## A search among crystals of the CdI2 type that contain aluminium for a prescribed maximum zone-centre phonon frequency without LO shift

Among 8 crystals of the CdI2 type that contain aluminium, one with a maximum zone-centre phonon frequency without LO shift within 4 cm⁻¹ of 282 cm⁻¹ is sought. Calculations are performed with PET-OMat-S in UPET for a single candidate at a time. The table below lists the mean nearest-neighbour distance of the candidates, taken from earlier calculations.

| candidate | mean nearest-neighbour distance (Å) |
|---|---|
| Al2Pt | 2.6149 |
| ZnAl2 | 2.7925 |
| Al2Cd | 2.8923 |
| Al2Cu | 2.5760 |
| Al2Ga | 2.8594 |
| MgAl2 | 2.8855 |
| Al2Co | 2.4593 |
| Al2Ni | 2.4762 |

Among crystals of the CdI2 type that contain aluminium, a larger mean nearest-neighbour distance has in earlier results mostly gone with a lower maximum zone-centre phonon frequency without LO shift, and the selection is guided accordingly.

Starting with Al2Ga, one obtains a maximum zone-centre phonon frequency without LO shift of 270 cm⁻¹.

The value is below the target. A smaller mean nearest-neighbour distance is therefore sought, and ZnAl2 (2.7925 Å) is calculated next, giving 283 cm⁻¹.

The search among the crystals is therefore complete, with this crystal meeting the target of 282 cm⁻¹.